For Si3GeC2 (I-4m2), the aim is to locate the thickness of a film with (100) faces at which the density of states near the Fermi level equals 0.129 states/eV per atom within 0.010 states/eV per atom. The runs below were done with PBE in CP2K. All structures were first relaxed with PBEsol, and the properties were then calculated on those geometries. Calculations for this entry are available only at 4.9, 6.5, 8.1 and 9.8 Å.

Starting at 6.5 Å, the calculation gives 0.201 states/eV per atom. The result is above what is sought. To learn which way the setting should change, a second calculation is done at 4.9 Å, which gives 0.340 states/eV per atom. Since the step led away from the target, the next setting, 8.1 Å, lies on the opposite side. It gives 0.183 states/eV per atom. That moved toward the target without reaching it. Going further, to 9.8 Å, gives 0.125 states/eV per atom. The answer is therefore 9.8 Å, with a value of 0.125 states/eV per atom, reached in four runs.